For MgZn2HgS4 (P3m1), the biaxial strain in the (0001) plane giving a density of 4.383 g/cm³, within 0.010 g/cm³, was sought. The runs used PET-OMat-S in UPET. Runs were available for -2.4, -1.2, 0, +1.2 and +2.4 %, and only for these.

The first run, at 0 %, gave 4.455 g/cm³.
+1.2 % was run next and gave 4.386 g/cm³. It lay on the side indicated by physics, since stretching a crystal usually lowers its density and the value so far had been too high.
The result lay within the tolerance of the target, so no further runs were made.